I wanted to find the biaxial strain in the (001) plane at which YSc4N5 (Immm) has a mean nearest-neighbour distance of 2.2397 Å (tolerance 0.0020 Å), so I ran VASP 6.6.1 with r2SCAN at several settings. The settings available to me are -1.6, -0.8, 0, +0.8 and +1.6 %, and nothing in between.

I started at 0 % and got 2.2558 Å.

The last result was too high, and since stretching a crystal usually moves its atoms apart, −1.6 % was the sensible next setting. That run gave 2.2391 Å. This is close enough to 2.2397 Å, and the search ended with that run.